This entry searches for the biaxial strain in its plane at which GeSnSe4 (single layer) has a film height of 3.06 Å, within 0.01 Å. All runs use PBEsol in GPAW 26.7.0. Runs are available only at -2.4, -1.2, 0, +1.2 and +2.4 %.

At 0 %, the first run gives 3.12 Å. The value is above the target. With one run the direction is not known, so the second run is at -1.2 %. Result: 3.15 Å. By a straight line through the last two results, the target lies near +2.4 %. So the next run is at +2.4 %. It gives 3.06 Å. This is within the tolerance. The search ends.

The table below gives every run described above, in order.

| strain (%) | height (Å) |
|---|---|
| 0 | 3.12 |
| -1.2 | 3.15 |
| 2.4 | 3.06 |